The aim is to find the biaxial strain in the (001) plane at which CdS (zinc blende) attains a mean nearest-neighbour distance of 2.5106 Å (tolerance 0.0008 Å). Calculations with PBEsol in VASP are used to answer this. Calculations are available only at the following settings: -3.6, -2.4, -1.2 and 0 %.

The search begins at 0 %, which gives 2.5257 Å. At this stage the result is too high. It is known that stretching a crystal usually moves its atoms apart. The search therefore moves to -1.2 %, where the value is 2.5205 Å.

From the last two runs, a linear estimate puts the target at approximately -3.5 %. The nearest setting that can be used is -3.6 %, which gives 2.5105 Å. This meets the target within the tolerance. The search concludes after three runs.